We sought the biaxial strain in the (001) plane at which the in-plane stress of NaAgSe (P4/nmm) reaches −1.164 GPa within 0.100 GPa, using LDA calculations in GPAW. Calculations are available only at the following settings: -1.5, -0.75, +0.75 and +1.5 %.

The first setting, −0.75 %, gives a value of −0.562 GPa.

It is known that more stretching needs more tensile stress. As the value so far was too high, the search moved to −1.5 %, where the result was −1.192 GPa.

This agrees with the target of −1.164 GPa within the tolerance, and the search ends after two runs.

Interpolation between the calculated points places the exact value of −1.164 GPa near −1.467 %.